The question here is at which biaxial strain in the (001) plane the volume per atom of Ni2Pd2SiGe3 (Pm) reaches 14.93 Å³, within 0.02 Å³. I answered it with MACE-MPA-0 calculations in MACE 0.3.16. I could run the calculations only at the following settings: 0, +1.2, +2.4 and +3.6 %.

At 0 %, the first calculation yielded 14.62 Å³. The last result was too low, and because stretching a crystal usually gives it more volume, the following run used +2.4 %. It returned 14.93 Å³. This is within the tolerance, so the search ended there after two runs.